At which pressure does the band gap of Sr2CaWO6 (Fm-3m) reach 2.863 eV, within 0.004 eV? Calculations with PBEsol in Quantum ESPRESSO 7.5 answer this. Runs are available only at 0, 2, 4, 6 and 8 GPa.

At 4 GPa, the first result is 2.885 eV. This is too high, and one run does not show which way to go. A second run at 8 GPa gives 2.927 eV.

A linear estimate points to roughly 1.9 GPa, so the next run is at the nearest setting, 2 GPa. It gives 2.864 eV. The target of 2.863 eV is met within the tolerance, and the search is complete.